Among 10 crystals with the antifluorite structure, we want one with a lattice parameter a of 4.5376 Å, give or take 0.1000 Å. The calculations use r2SCAN in GPAW and treat one candidate per run.

The following table gives the known mean atomic mass of each candidate.

```json
[
  {"candidate": "Be2B", "mean atomic mass (u)": 9.61},
  {"candidate": "In2Sn", "mean atomic mass (u)": 116.12},
  {"candidate": "Ir2P", "mean atomic mass (u)": 138.47},
  {"candidate": "Na2S", "mean atomic mass (u)": 26.01},
  {"candidate": "Be2C", "mean atomic mass (u)": 10.01},
  {"candidate": "In2Si", "mean atomic mass (u)": 85.91},
  {"candidate": "Ag2O", "mean atomic mass (u)": 77.25},
  {"candidate": "In2Pb", "mean atomic mass (u)": 145.61},
  {"candidate": "In2Ge", "mean atomic mass (u)": 100.76},
  {"candidate": "Rb2S", "mean atomic mass (u)": 67.67}
]
```

The search is guided by a trend seen in earlier results for crystals with the antifluorite structure. Those with a higher mean atomic mass mostly also have a larger lattice parameter a.

For the first candidate, Ag2O, the calculation gives 5.7126 Å. That is too high, so the next candidate has a lower mean atomic mass: Na2S, with 26.01 u. It gives 6.5229 Å. Against the rule of thumb, Na2S takes us further from the target. Clearly other factors matter besides the mean atomic mass, so the search continues. Since the value is too high, we pick Be2B, whose mean atomic mass is lower at 9.61 u. The calculation gives 4.5868 Å. Its result is within the tolerance, so the search stops here with this crystal as the answer.